For Si5GeSn2 (Pm), we look for the biaxial strain in the (100) plane at which the mean nearest-neighbour distance equals 2.458 Å within a tolerance of 0.002 Å. The answer is found by running PBEsol calculations in SIESTA 5.4.2 at several settings. The settings available for runs are 0, +1.5, +3 and +4.5 %, and each run uses exactly one of them.

Starting at 0 %, the value obtained is 2.445 Å. The result up to here was too low. Given that stretching a crystal usually moves its atoms apart, the appropriate next setting was +3 %, and it gave 2.472 Å. From a straight line through the previous two points, the target should lie at about +1.4 %. The run at +1.5 %, the closest setting available, returns 2.458 Å. With this the search was complete, since the result is within the tolerance.